Which of 11 indium-doped crystals that contain selenium has a change in volume per atom of 0.7 %, within 0.1 %? Calculations with PET-OMat-S in UPET, one candidate at a time, can find out. Each candidate's distance to the site's neighbours has been calculated before, and the values are listed below.

<table>
<tr><th>candidate</th><th>crystal structure</th><th>defect</th><th>mean distance to neighbours (Å)</th></tr>
<tr><td>ZnBeSe2</td><td>I-42d</td><td>In-doped, cell of 32 atoms</td><td>2.64</td></tr>
<tr><td>Hg4TeSe3</td><td>P3m1</td><td>In-doped, cell of 32 atoms</td><td>2.79</td></tr>
<tr><td>Cd4TeSe3</td><td>P3m1</td><td>In-doped, cell of 32 atoms</td><td>2.79</td></tr>
<tr><td>Mg3ZnSe4</td><td>Cmmm</td><td>In-doped, cell of 32 atoms</td><td>2.81</td></tr>
<tr><td>SnPb5Se6</td><td>P2/m</td><td>In-doped, cell of 24 atoms</td><td>3.01</td></tr>
<tr><td>CuAgHgSiSe4</td><td>I-4</td><td>In-doped, cell of 32 atoms</td><td>2.78</td></tr>
<tr><td>BeCd3Se2S2</td><td>Cmm2</td><td>In-doped, cell of 32 atoms</td><td>2.59</td></tr>
<tr><td>Zn2CdSe3</td><td>P3m1</td><td>In-doped, cell of 36 atoms</td><td>2.65</td></tr>
<tr><td>ZnAlGaSe4</td><td>I-4</td><td>In-doped, cell of 35 atoms</td><td>2.62</td></tr>
<tr><td>PbSe</td><td>rock salt</td><td>In-doped, cell of 32 atoms</td><td>3.03</td></tr>
<tr><td>AgSnSe2</td><td>R-3m</td><td>In-doped, cell of 28 atoms</td><td>2.85</td></tr>
</table>

Earlier results for indium-doped crystals that contain selenium show that those with a larger distance to the site's neighbours mostly have a smaller change in volume per atom, which helps guide the choice.

First up is In-doped Cd4TeSe3, with a result of 0.5 %. To bring the value up, a crystal with a smaller distance to the site's neighbours is chosen: In-doped Zn2CdSe3, at 2.65 Å. It gives 0.7 %. That matches the target of 0.7 %, so this crystal is the one sought.